Finding a target mean nearest-neighbour distance among crystals of four elements

Among 10 crystals of four elements, we want one whose mean nearest-neighbour distance is 2.8647 Å, within 0.0400 Å. The mean nearest-neighbour distance comes from r2SCAN calculations in GPAW, one crystal at a time. We already know the mean atomic mass of all candidates. The table gives it.

\begin{tabular}{lr}
\hline
candidate & mean atomic mass (u) \\
\hline
NaCu4SeS3 (P3m1) & 50.3 \\
Zr2TiPdSi4 (Pm) & 56.1 \\
Ge2SnS4O2 (P1) & 47.1 \\
Bi2SbTe2S (P-3m1) & 137.8 \\
Ag3Bi2SbTe6 (P-3m1) & 135.7 \\
Cs8TeSeS2 (C2/m) & 111.2 \\
HfTiPb2O6 (Imm2) & 73.7 \\
Sr3ZrSn2O9 (Cmmm) & 49.0 \\
Co4AsC2Cl (P-6m2) & 46.3 \\
ZrSiGeO6 (P2) & 32.0 \\
\hline
\end{tabular}

This rule holds for crystals of four elements in earlier results: if the mean atomic mass is higher, the mean nearest-neighbour distance is mostly larger too. It guides the search.

The first candidate is ZrSiGeO6. The calculation gives 1.6989 Å. The value is below the target. So the next crystal should have a higher mean atomic mass. Cs8TeSeS2 has 111.2 u, and it gives 3.5759 Å. From the last two points, a straight line suggests a mean atomic mass near 81.2 u. We take HfTiPb2O6, which has 73.7 u. The result is 2.0353 Å. After three runs, no crystal was found. The results point to a mean atomic mass from 73.7 u to 111.2 u. None of the remaining candidates falls in this window. Cs8TeSeS2 came closest, at 3.5759 Å.